Using PBEsol in Quantum ESPRESSO 7.5, we calculate the ionisation energy of candidates from a set of 9 films that contain gallium, one at a time, until one lies within 0.050 eV of 4.912 eV.

For each candidate, the band gap is known from previous calculations:

| candidate | crystal structure | film | band gap (eV) |
|---|---|---|---|
| AlGaO3(11-20) | R3m | 10.8 Å | 2.299 |
| AlGaInSb3(100) | Imm2 | 8.9 Å | 0.603 |
| LaGaO3(001) | Pnma | 11.0 Å | 2.551 |
| GaInN2(11-20) | P3m1 | 8.4 Å | 0.753 |
| GaInSbP(11-20) | R3m | 8.4 Å | 0.839 |
| Al4GaP5(100) | I-4 | 13.0 Å | 0.789 |
| AlGaAsN(11-20) | R3m | 3.6 Å | 2.121 |
| GaAlAs2(11-20) | R3m | 4.0 Å | 1.663 |
| GaN(110) | – | 11 Å, Ga at the surface | 1.562 |

Earlier results for films that contain gallium show that those with a larger band gap mostly have a higher ionisation energy. We use this to guide the choice.

First we calculate GaN(110) and get 5.824 eV. To bring the result down, we choose GaInN2(11-20), whose band gap of 0.753 eV is smaller. Its result is 5.440 eV. That is too high, so we move to a crystal with a smaller band gap: AlGaInSb3(100), at 0.603 eV. It gives 4.620 eV. The search stops here with no hit. Judging from the results and the selection rule, the band gap of the wanted crystal should lie between 0.603 eV and 0.753 eV, and no candidate left on the list has a band gap in that window. For reference, the nearest value came from AlGaInSb3(100): 4.620 eV.